The aim is to find the biaxial strain in the (001) plane at which the density of Hf2Ag (I4/mmm) reaches 12.73 g/cm³, within 0.02 g/cm³. This is determined by calculations with PBEsol in VASP. Runs can be performed at -1.5, 0, +1.5 and +3 %, and at no other setting.

The search starts at 0 %, with a result of 12.98 g/cm³.
It is known that stretching a crystal usually lowers its density. As the value was too high, the search moved to +3 %, and the result was 12.73 g/cm³.
The result agrees with the target of 12.73 g/cm³ within the tolerance, so no further runs were made.